The search covers 12 films with (010) faces, with the aim of finding an ionisation energy of 5.658 eV (tolerance 0.090 eV). Candidates were calculated one after another with revPBE in SIESTA. All crystal structures were relaxed beforehand with PBEsol. Earlier calculations give the following values of the band gap for the candidates.

```
candidate       crystal structure              film  band gap (eV)
Ca2CuO3(010)                 Immm             7.6 Å            0.6
Li2TiO3(010)                 C2/c             4.3 Å            2.3
HfTiO4(010)              P2_12_12             5.1 Å            3.1
Ag2Te(010)                 P2_1/c             6.6 Å            0.6
Ga3SbAs2(010)                Imm2            18.5 Å            0.7
Na2MnCl4(010)                Pbam            11.7 Å            2.2
La2MgTiO6(010)             P2_1/c             5.6 Å            3.4
ScAlN2(010)                  C2/m             7.6 Å            0.7
Y3AlO6(010)                    Cm             6.9 Å            3.4
CsPbI3(010)                  Pnma             7.1 Å            2.6
Si3Ge(010)                     Cc  10.0 Å, H-capped            0.2
Si4GeC3(010)                   Cm             8.0 Å            0.6
```

Earlier results for films with (010) faces show that those with a larger band gap mostly have a higher ionisation energy. This trend guided the choice of candidates. For Si4GeC3(010), the first candidate, the calculated ionisation energy is 4.627 eV. The result is too low. The next candidate, Na2MnCl4(010), has a larger band gap (2.2 eV) and gives 5.258 eV. Linear estimate: a band gap of about 3.2 eV. Nearest remaining candidate: HfTiO4(010), with 3.1 eV. Result: 6.436 eV. A straight line through the last two results puts the target at a band gap of about 2.5 eV. Of the remaining candidates, CsPbI3(010) (2.6 eV) comes nearest and gives 5.665 eV. The result matches the target of 5.658 eV within the tolerance, so this is the crystal sought.